Search among crystals of space group Pm that contain oxygen for a given band gap

Among 10 crystals of space group Pm that contain oxygen, a crystal with a band gap of 1.1 eV, within 0.1 eV, was sought. Candidates were calculated one after another with LDA in VASP 6.6.1. Before the search, the formation energy of each candidate was known from earlier calculations. The values were these.

| candidate | formation energy (eV/atom) |
|---|---|
| BaCaTi2O6 | -3.518 |
| BaCaHf2O6 | -3.734 |
| Ti2NbWO8 | -3.031 |
| BaCaZr2O6 | -3.631 |
| Lu3YO6 | -4.060 |
| Hf2GeSnO8 | -2.896 |
| Zn2AlGa2InO8 | -2.218 |
| Mg3Cu5O8 | -1.508 |
| La3YO6 | -3.826 |
| MgZn2CuO4 | -1.732 |

Earlier results for crystals of space group Pm that contain oxygen had shown that those with a higher formation energy mostly had a smaller band gap. This guided the choice of candidates. The first candidate, BaCaHf2O6, gave a band gap of 3.3 eV. Since the value was above the target, the search moved to a higher formation energy with Zn2AlGa2InO8, at -2.218 eV/atom, which gave 1.6 eV. From the last two results, a straight line gave a formation energy of roughly -1.772 eV/atom for the target. MgZn2CuO4, with -1.732 eV/atom, was nearest among those left and gave 0.0 eV. The search ended without a match. From the results so far and the rule that guided the search, the wanted crystal was expected to have a formation energy between -2.218 eV/atom and -1.732 eV/atom, but none of the untried candidates fell in that range. The closest result was that of Zn2AlGa2InO8, at 1.6 eV.